The task is to find the pressure at which HfI2F2 (Cmmm) has a lattice parameter b of 17.3794 Å, to within 0.0300 Å. Calculations with vdW-DF-C09, run in SIESTA, are used for this. For this question, the available settings are 0, 0.5, 1 and 1.5 GPa only.

We begin at 0 GPa, which yields 17.9811 Å.

Result so far: too high. Physical basis for the next step: pressure usually shortens the lattice parameters. Next setting: 0.5 GPa, giving 17.7132 Å.

A linear estimate gives about 1.12 GPa. The next run uses the nearest available setting, 1 GPa, and yields 17.5340 Å.

From a linear estimate based on the last two runs, the target should be reached at roughly 1.43 GPa. The nearest available setting is 1.5 GPa, so the next run is made there. It gives 17.3777 Å.

Since this value is within the tolerance, no further run is needed. In total, the search took four runs.

All runs described above are collected in the following table in the order of execution.

| pressure (GPa) | b (Å) |
|---|---|
| 0 | 17.9811 |
| 0.5 | 17.7132 |
| 1 | 17.5340 |
| 1.5 | 17.3777 |